Finding the pressure that gives Sc2PCl (Fmmm) a target density of states near the Fermi level

The task is to find the pressure that puts the density of states near the Fermi level of Sc2PCl (Fmmm) at 0.566 states/eV per atom, with a tolerance of 0.006 states/eV per atom. We calculate with rSCAN, using VASP. The crystal structures were relaxed beforehand with r2SCAN, a different method from the one used here. The available settings are 0, 3, 6 and 9 GPa. There are no runs at any other setting.

The first calculation, at 0 GPa, yields 0.697 states/eV per atom. Too high at an extreme setting means the search can only move one way. The next run uses 3 GPa and returns 0.639 states/eV per atom. A linear estimate from the last two runs gives about 6.8 GPa. The closest available setting is 6 GPa, and it gives 0.597 states/eV per atom. A straight line through the last two runs reaches the target at about 8.2 GPa. The nearest available setting is 9 GPa, which gives 0.568 states/eV per atom. That meets the target of 0.566 states/eV per atom within the tolerance, which ends the search.

Written out in one place, the runs above in the order they were made:

\begin{tabular}{lr}
\hline
pressure (GPa) & DOS within 0.2 eV of the Fermi level (states/eV per atom) \\
\hline
0 & 0.697 \\
3 & 0.639 \\
6 & 0.597 \\
9 & 0.568 \\
\hline
\end{tabular}